### Search among crystals of two elements for a target maximum atomic orbital moment

Among 9 crystals of two elements, I searched for one whose maximum atomic orbital moment equals 0.289 μB to within 0.002 μB, using r2SCAN+SOC calculations in VASP 6.6.1, one candidate at a time. Before these calculations, I relaxed all structures with PBEsol.

From earlier calculations, I have the following values of maximum atomic spin moment for the candidates.

| candidate | structure | max. spin moment of an atom (μB) |
|---|---|---|
| CoNi | R-3m | 1.9 |
| CeSi | Pnma | 0.8 |
| FeP | I4/mmm | 2.4 |
| FeO | I4/mmm | 3.6 |
| MoSe2 | Pa-3 | 2.1 |
| CoNi | CsCl type | 1.9 |
| CoNi | P4/mmm | 1.9 |
| CoNi5 | C2/m | 1.9 |
| GdZn | CsCl type | 7.0 |

To choose among the candidates, I relied on earlier results for crystals of two elements: in these, the maximum atomic orbital moment is mostly smaller where the maximum atomic spin moment is larger. Starting with CoNi (CsCl type), I obtain 0.080 μB. To raise the result, I turned to CeSi, which has a smaller maximum atomic spin moment of 0.8 μB. Its result is 0.288 μB. That is within the tolerance of the target, and I stopped the search at this crystal.